This section searches 13 crystals that contain oxygen for a band gap of 0.429 eV within 0.100 eV, calculating one candidate at a time with PBE in GPAW 26.7.0. From earlier calculations, the formation energy of the candidates is as follows.

```
candidate      structure  formation energy (eV/atom)
CrFeCoO4            Imma                       -1.32
Ba2MnNiO6         P4/mmm                       -1.74
K4TaSbO6              P3                       -1.85
KScSn2O6            Amm2                       -1.93
ScInCdO4            Imma                       -2.12
IrWO6             P4/mmm                       -1.31
Cd4SiGeSn2O12        R-3                       -1.46
Ce2AlRuO6           I4/m                       -2.60
ZrSiSn2O8             Cm                       -2.10
Ba3HfTi2O9          P4mm                       -3.13
LaZnTlMoO6         F-43m                       -1.93
LaLuTa2O8             P2                       -3.19
KScTi2O6           I-42m                       -2.84
```

In earlier results for crystals that contain oxygen, the formation energy and the band gap mostly move in opposite directions, a higher formation energy corresponding to a smaller band gap. This trend directs the search. For ScInCdO4, the first candidate, the calculation gives 1.850 eV. Being above the target, the result points to a crystal with a higher formation energy. For CrFeCoO4, with -1.32 eV/atom, the calculation gives 0.000 eV. Joining the two most recent results by a straight line indicates a formation energy of about -1.51 eV/atom. Among those left, Cd4SiGeSn2O12 (-1.46 eV/atom) lies nearest and gives 0.895 eV. No match was found. The formation energy of the wanted crystal should fall between -1.46 eV/atom and -1.32 eV/atom, judging by the results so far and the guiding rule, and no candidate left untried lies in that interval. Among the crystals computed in three runs, CrFeCoO4 came closest, with 0.000 eV.